## Adjusting biaxial strain in the (110) plane to reach a target volume per atom for CsCaCl3 (cubic perovskite)

At which biaxial strain in the (110) plane does the volume per atom of CsCaCl3 (cubic perovskite) equal 30.9 Å³, within 0.1 Å³? r2SCAN+rVV10 calculations in the unnamed plane-wave code are used to answer this. Runs are available at -3, -1.5, 0, +1.5 and +3 % and at no intermediate or further settings.

A first run at -3 % results in 29.8 Å³.

Because stretching a crystal usually gives it more volume, a value that is too low indicates which side to search. The next setting was 0 %, and the result was 30.9 Å³. This meets the target within the tolerance. The search stops here, with two runs made in total.